Tuning the density of Mo2Te3S (P3m1) by biaxial strain in the (0001) plane

Calculations with rev-vdW-DF2 in VASP were used to determine at which biaxial strain in the (0001) plane the density of Mo2Te3S (P3m1) came to 7.11 g/cm³, within 0.02 g/cm³. The calculations were restricted to the settings -1, 0, +1 and +2 %, and no other values were accessible.

The first value obtained, at +2 %, was 7.03 g/cm³.

The value so far was too low. Since stretching a crystal usually lowers its density, the next run used 0 %, which gave 7.23 g/cm³.

Drawing a straight line through the last two results placed the target near +1.2 %. The closest setting available was +1 %, and it gave 7.12 g/cm³.

This was within the tolerance, and the search ended there.